Take BN (R3m). We change its strain along [11-20] under uniaxial stress until the mean nearest-neighbour distance is 1.4293 Å, within 0.0008 Å. The calculations are LDA, done in SIESTA 5.4.2. The catch is that runs exist for -2, -1, 0, +1 and +2 % and for nothing in between.

First try: 0 %. That gives 1.4442 Å.

The value came out too high. What we know is that stretching a crystal usually moves its atoms apart. So -2 % is the sensible next step. It gives 1.4291 Å.

This meets the target 1.4293 Å within the tolerance. No more runs are needed.

Exactly 1.4293 Å would lie near -1.97 %. That follows from interpolating between the runs.